This entry documents a search for the share of Si replaced by Ge at which Si3N4 (Fd-3m) attains a band gap of 2.583 eV (tolerance 0.070 eV), using PBE+D3(BJ) in CP2K. Prior to these calculations, all structures had been relaxed using PBE. Calculations are available only at the following settings: 0, 33.3, 50, 83.3 and 100 %.

The search begins at 83.3 %, where the result is 2.102 eV. The value is too low, and a single point does not indicate the direction of change. A second run at 100 % gives 1.883 eV. On a straight line through the last two results, the target lies at approximately 47 %. At 50 %, the closest available setting, the value is 2.540 eV. This value lies within the tolerance of the target, and the search stops after three runs.